## A crystal with a chosen effective hole mass, picked from crystals that contain gallium

Among 10 crystals that contain gallium, which one has an effective hole mass of 0.31 mₑ, within 0.06 mₑ? mBJ calculations in VASP 6.6.1 are run for one candidate at a time. The crystal structures come from an earlier relaxation with PBEsol. Known band gap, taken from earlier calculations, per candidate:

```
candidate          band gap (eV)
ScGaN2 (R-3m)                2.4
ScAlGaInO6 (Cm)              4.9
AlGa3Sb4 (Pmm2)              1.0
GaAl3As4 (P-43m)             1.9
Ga3InN4 (P3m1)               1.8
AlGaInSb3 (P3m1)             0.5
MgScGaO4 (R3m)               5.3
Y2AlGaO6 (P-6m2)             5.0
Al3Ga2BAs6 (P31m)            1.4
GaB3As4 (P-43m)              1.0
```

The choice follows a trend seen in earlier results for crystals that contain gallium. There, a larger band gap mostly means a larger effective hole mass.

Starting with AlGa3Sb4 gives an effective hole mass of 0.18 mₑ. Below the target. A larger band gap is needed, so Al3Ga2BAs6 comes next, with 1.4 eV. Its result is 0.28 mₑ. This crystal meets the target. Done.